We search 11 crystals of space group Amm2 for a band gap of 0.684 eV. The tolerance is 0.100 eV. Candidates are calculated one after the other with LDA in CP2K. Before these calculations, all structures had been relaxed with rVV10.

The mean atomic mass is known for every candidate. It is listed below.

<table>
<tr><th>candidate</th><th>mean atomic mass (u)</th></tr>
<tr><td>AlB2Sb3</td><td>69.0</td></tr>
<tr><td>AlGaBN3</td><td>24.9</td></tr>
<tr><td>AlB2N3</td><td>15.1</td></tr>
<tr><td>Pb2SeS</td><td>131.4</td></tr>
<tr><td>ScB3P4</td><td>25.2</td></tr>
<tr><td>AlB2As3</td><td>45.6</td></tr>
<tr><td>Sn2SeS</td><td>87.1</td></tr>
<tr><td>InB3P4</td><td>33.9</td></tr>
<tr><td>AlB2P3</td><td>23.6</td></tr>
<tr><td>AlBN2</td><td>16.5</td></tr>
<tr><td>B3SbP4</td><td>34.8</td></tr>
</table>

For crystals of space group Amm2, mean atomic mass and band gap mostly move in opposite directions in earlier results. A higher mean atomic mass therefore suggests a smaller band gap.

We start with AlBN2. It gives 2.670 eV.

Too high, so a crystal with a higher mean atomic mass is tried: Sn2SeS, at 87.1 u, which gives 0.326 eV.

Linear estimate: a mean atomic mass of about 76.3 u. Nearest remaining candidate: AlB2Sb3, at 69.0 u. Result: 0.313 eV.

AlB2Sb3 breaks the rule of thumb. Its result lies further from the target. Other factors besides mean atomic mass matter. The search continues. Since the value is too low, we try AlB2As3. Its mean atomic mass of 45.6 u is lower. The result is 0.695 eV.

The tolerance is met. The search is complete after four runs.